I ask which of 10 crystals that contain carbon has a density of 9.93 g/cm³, within 0.20 g/cm³, and calculate the density for one candidate at a time with SevenNet-0 in SevenNet. For every candidate I already have the mean atomic mass, as the following table shows.

```
candidate  structure  mean atomic mass (u)
HfTaNb2C4      P-6m2                    74
Nb2Cr2CN        P4mm                    53
Fe4AsC2Cl      P-6m2                    45
TiC           P6_3mc                    30
K2VCS          P-6m2                    35
GeC7           P-43m                    20
Zr3CN2          Immm                    52
Nb8CN7         P-3m1                    53
Ta2CN         P4/nmm                    97
Ta2Nb4C3          Cm                    86
```

In earlier results for crystals that contain carbon, crystals with a higher mean atomic mass mostly had a higher density. I rely on this when picking the next candidate.

Beginning with Nb8CN7, I get 8.05 g/cm³.

The value falls short of the target. Next comes HfTaNb2C4, with a higher mean atomic mass of 74 u, and it gives 8.98 g/cm³.

A straight line through the last two results puts the target at a mean atomic mass of about 95 u. Of the candidates left, Ta2CN comes nearest with 97 u, and it gives 14.46 g/cm³.

The linear estimate through the last two points is a mean atomic mass of 78 u. The nearest candidate still open is Ta2Nb4C3, with 86 u. The result is 9.98 g/cm³.

This crystal meets the target of 9.93 g/cm³, so the search ends here.